## Tuning the volume per atom of Ba2SnPbO6 (P4/mmm) by pressure

The question is at which pressure the volume per atom of Ba2SnPbO6 (P4/mmm) equals 14.331 Å³, to within 0.070 Å³. It is answered by SevenNet-0 calculations carried out in SevenNet. Runs are available only at the following settings: 0, 4, 8 and 12 GPa.

First run: setting 0 GPa, result 15.612 Å³. The current result is too high. It is known that pressure lowers the volume per atom. Accordingly, 8 GPa is chosen next. Result: 14.669 Å³. Assuming a linear dependence between the last two runs gives 10.9 GPa. The closest setting available, 12 GPa, yields 14.304 Å³. The tolerance is met. No further runs are made.

All runs described above are listed below in order of execution.

| pressure (GPa) | volume per atom (Å³) |
|---|---|
| 0 | 15.612 |
| 8 | 14.669 |
| 12 | 14.304 |